Which of 11 crystals that contain bismuth reaches a band gap of 2.2 eV within 0.1 eV? We answer this by calculating each candidate in turn with HSE06@PBE in GPAW 26.7.0. Before these calculations, we relax the crystal structures with rVV10. The known mean atomic mass of all candidates appears in the table below.

| candidate | structure | mean atomic mass (u) |
|---|---|---|
| InGeBi3Te7 | P3m1 | 142.3 |
| Ca2NbBiO6 | Pmm2 | 47.8 |
| GeBi4Te7 | P-3m1 | 150.1 |
| BiSbAs2O8 | Pm | 50.7 |
| NbPb2BiO6 | Pmm2 | 81.2 |
| Ba2NbBiO6 | Pmm2 | 67.3 |
| Sr2NbBiO6 | Pmm2 | 57.3 |
| GeBiSb3S7 | P3m1 | 72.6 |
| GeBi2Sb2S7 | P3m1 | 79.9 |
| NbSn2BiO6 | Pmm2 | 63.5 |
| GeSnBi4Te8 | P-1 | 146.3 |

The search draws on earlier results for crystals that contain bismuth, in which the band gap is mostly smaller where the mean atomic mass is higher.

The search starts with GeBi4Te7 and yields 0.7 eV. The value falls short, so we move to NbPb2BiO6, with a lower mean atomic mass of 81.2 u. It returns 2.3 eV. This crystal meets 2.2 eV, and the search concludes.